For ZnNi (P4/mmm), the biaxial strain in the (001) plane is sought at which the Fermi velocity comes to 6.98 ×10⁵ m/s, within 0.02 ×10⁵ m/s. Each run is a calculation with PBE in GPAW 26.7.0. The set of settings at which calculations were possible is limited to -2.4, -1.6, -0.8 and 0 %.

The starting point is 0 %, for which the calculation returns 7.27 ×10⁵ m/s. A value that is too high at an extreme setting leaves only one direction open. Accordingly, −0.8 % was examined next, and it gave 7.17 ×10⁵ m/s. A straight line through the last two results reaches the target at about −2.32 %. The nearest available setting is −2.4 %, which gives 6.80 ×10⁵ m/s. A straight line through the preceding two runs meets the target at approximately −1.62 %. Since −1.6 % is the nearest setting available, the calculation is made there, giving 6.99 ×10⁵ m/s. With this result inside the tolerance, the search is complete after four runs.